Pressure as a route to a target mean nearest-neighbour distance in Al2Ga4AsP5 (Pmm2)

The question is at which pressure the mean nearest-neighbour distance of Al2Ga4AsP5 (Pmm2) reaches 2.3452 Å, within 0.0020 Å. Calculations with MACE-MPA-0+D3(BJ) in MACE answer it. Calculations are available only at 0, 1, 2 and 3 GPa, so the answer must be chosen from these settings.

A first calculation at 2 GPa yields 2.3481 Å. Because pressure usually brings the atoms closer together, a value that is too high calls for a move to 3 GPa. That setting gives 2.3402 Å. No available setting meets the target. The results for 2 GPa and 3 GPa, which are neighbouring settings, bracket 2.3452 Å, but neither lies within the tolerance. The closer is 2 GPa, with 2.3481 Å, and a straight line between the two results reaches 2.3452 Å at about 2.4 GPa.